# Finding the share of As replaced by Ge that gives TlBAsP (R3m) a chosen lattice parameter a

This search looks for the share of As replaced by Ge that gives TlBAsP (R3m) a lattice parameter a of 3.769 Å. The tolerance is 0.004 Å. Each run uses r2SCAN in the unnamed plane-wave code. Settings are fixed in advance. They are 0, 7.69, 14.29 and 25 %, and runs are possible at these only.

A first calculation at 7.69 % gives 3.776 Å.
The value is too high. With only one run, the right direction is unclear. The second run, at 0 %, gives 3.791 Å.
The last two runs define a straight line. It meets the target near 11.3 %. The run is made at 14.29 %, the nearest setting, and gives 3.758 Å.
7.69 % and 14.29 % are neighbouring settings. The target of 3.769 Å lies between their results. Neither result is within the tolerance. The closest is 7.69 %, at 3.776 Å. A straight line between the two results reaches the target at about 10.3 %.